Task: find the biaxial strain in the (100) plane at which the density of LiZnSb (P4/nmm) reaches 5.091 g/cm³, within 0.005 g/cm³. Calculations use MACE-MPA-0 in MACE. We can run at 0, +0.5, +1 and +1.5 % and at no other setting.

First run, at 0 %: 5.126 g/cm³. It is known that stretching a crystal usually lowers its density. The value is too high, so +1 % is the next setting. It gives 5.057 g/cm³. A straight line through the last two runs reaches the target at about +0.51 %. The nearest available setting is +0.5 %. It gives 5.094 g/cm³. That meets the target of 5.091 g/cm³ within the tolerance. No further runs are needed.